## Searching crystals of three elements for a given effective electron mass

Which of these 11 crystals of three elements has an effective electron mass of 0.662 mₑ, within 0.020 mₑ? We'll check them one by one, using PBEsol in GPAW 26.7.0. Before these runs, the structures had already been relaxed, using r2SCAN. Earlier calculations gave the band gap for every candidate. The table lists them.

| candidate | structure | band gap (eV) |
|---|---|---|
| Al2B3Sb5 | C2 | 0.65 |
| Zn2BeS3 | P3m1 | 2.67 |
| Tl2TeS4 | I4/m | 0.81 |
| NaBiTe2 | Fdd2 | 0.82 |
| ZnCd3Se4 | Pm | 0.55 |
| ZnPbSe2 | Pmn2_1 | 1.14 |
| Hf5SiN8 | F-43m | 0.87 |
| K3I2Cl | P-3m1 | 3.57 |
| MnBe3Se4 | P-43m | 1.37 |
| KPbBr3 | Pnma | 3.16 |
| CsPbBr3 | Pnma | 2.76 |

For crystals of three elements, a larger band gap mostly goes with a larger effective electron mass. That is what earlier results show. So it guides our choice.

1. First candidate: NaBiTe2. Result: 0.202 mₑ.
2. That's below the target. We go for a larger band gap: CsPbBr3, with 2.76 eV. Result: 0.672 mₑ.

That is close enough to 0.662 mₑ. We are done after two runs.